## Finding a chosen formation energy in one of the crystals that contain gallium

Goal: find among 9 crystals that contain gallium one with a formation energy of -0.2508 eV/atom within 0.0100 eV/atom. Candidates are calculated one after another using PET-OMat-S in UPET. The mean nearest-neighbour distance of each candidate is known from earlier calculations. The table below lists them.

```
candidate             mean nearest-neighbour distance (Å)
AlGa2InAsP3 (Imm2)                                  2.423
Ga3SbAsP (Pmm2)                                     2.495
Al2Ga3P5 (Cm)                                       2.382
GaIn3As4 (Cm)                                       2.587
La12AlGaAs2 (I4/mmm)                                3.444
AlGa2In2As5 (I-4m2)                                 2.537
Ga2Hg3Pt3 (Pm)                                      2.653
Al2GaIn (Pm)                                        2.855
ScGaIn2N4 (Cm)                                      2.062
```

For crystals that contain gallium, earlier results link mean nearest-neighbour distance and formation energy. A larger mean nearest-neighbour distance mostly means a higher formation energy. The next candidate is chosen on that basis.

ScGaIn2N4 is calculated first. It gives -0.4917 eV/atom.

That is too low. Next comes a crystal with a larger mean nearest-neighbour distance: GaIn3As4, at 2.587 Å. It gives -0.2467 eV/atom.

This is the crystal the search was for. The search ends.